**Search over pressure for the volume per atom of Mg2SiO4 (Pnma)**

The pressure giving Mg2SiO4 (Pnma) a volume per atom of 9.786 Å³ (within 0.030 Å³) is sought. Each run uses r2SCAN in VASP 6.6.1. Runs are available only at 0, 2.5, 5 and 7.5 GPa.

First run at 0 GPa gives 10.273 Å³. The result is too high, and pressure lowers the volume per atom. That points to 2.5 GPa, which was run next and gives 10.089 Å³.

From a linear fit to the last two runs, target near 6.6 GPa. Closest setting 7.5 GPa gives 9.766 Å³. That meets the tolerance. No further runs needed.